A target density of states near the Fermi level among crystals that contain molybdenum

The question was which of 9 crystals that contain molybdenum reaches a density of states near the Fermi level of 0.37 states/eV per atom within 0.01 states/eV per atom, and we answered it by calculating one candidate at a time with N12 in VASP. The table below lists the volume per atom of each candidate, as known from earlier calculations.

| candidate | volume per atom (Å³) |
|---|---|
| ZrVMoN3 (Imm2) | 10.288 |
| W2Mo3 (I4/mmm) | 15.571 |
| ZrCrMoN3 (Imm2) | 10.021 |
| TaMo3N4 (P-3m1) | 9.923 |
| Ta2Mo3 (I4/mmm) | 16.207 |
| WMo3N4 (P-3m1) | 9.787 |
| Nb2Mo3 (I4/mmm) | 16.246 |
| ZrWMoN3 (Imm2) | 10.989 |
| VMo3N4 (P-3m1) | 9.415 |

In earlier results for crystals that contain molybdenum, the density of states near the Fermi level was mostly higher where the volume per atom was larger. The search uses this as a guide. Starting with W2Mo3, we obtain 0.55 states/eV per atom. Too high, so a smaller volume per atom was needed next. ZrCrMoN3, with a volume per atom of 10.021 Å³, yields 0.62 states/eV per atom. Against the rule of thumb, ZrCrMoN3 took the value further from the target, which shows that the volume per atom alone does not decide the outcome. The search went on. Since the result is too high, we chose WMo3N4, whose volume per atom is smaller at 9.787 Å³, and obtained 0.37 states/eV per atom. With this the target of 0.37 states/eV per atom is met within the tolerance, and this crystal is the answer.